Which of 9 crystals with the Heusler structure has a linear thermal expansion coefficient at 300 K of 7.74 ×10⁻⁶/K, within 0.30 ×10⁻⁶/K? We calculated the linear thermal expansion coefficient at 300 K for one candidate at a time with PET-OMAD-S in UPET 0.3.1.

Previous calculations provide the bulk modulus for every candidate, listed below.

| candidate | bulk modulus (GPa) |
|---|---|
| YPd2Sn | 115 |
| AlRu2Mo | 252 |
| MgZnAg2 | 86 |
| HfInCu2 | 126 |
| HfInAg2 | 113 |
| Y2AgAu | 80 |
| HfGaNi2 | 162 |
| HfInAu2 | 138 |
| MgScAu2 | 101 |

Among earlier results for crystals with the Heusler structure, those with a higher bulk modulus mostly have a smaller linear thermal expansion coefficient at 300 K, which guides the choice here.

We began with YPd2Sn, which gives 20.28 ×10⁻⁶/K. The result is above the target, so we moved to AlRu2Mo, whose bulk modulus is higher at 252 GPa. It gives 7.84 ×10⁻⁶/K. So this is the one, and the search is complete after two runs.